We want the strain along [001] under uniaxial stress at which TaNb5N6 (Imm2) has a density of 9.24 g/cm³, give or take 0.01 g/cm³. To find it we run SevenNet-0 calculations with SevenNet. What we have to work with is a fixed set of settings, namely -3, -2, -1 and 0 %.

We start at 0 %, which gives 9.12 g/cm³. The value so far is too low, and since stretching a crystal usually lowers its density, the next setting to try is -1 %, which gives 9.16 g/cm³. The linear estimate from the last two runs is about -3.0 %. We take -3 %, as close as we can get, which gives 9.25 g/cm³. This lands close enough to 9.24 g/cm³, so we are done after three runs.